We require the number of layers that brings the band gap of WSe2 (R3m) to 1.185 eV (tolerance 0.030 eV). Runs were made with VASP at the rev-vdW-DF2 level. Calculations can only be run at the following settings: 1, 2, 3 and 5 layers.

A first calculation at 1 layer yields 1.621 eV. Because the first setting was at the edge of the range and its value was too high, the remaining settings all lie in one direction. 3 layers follows and returns 1.169 eV. This is within tolerance of the target, so the search ends after two runs.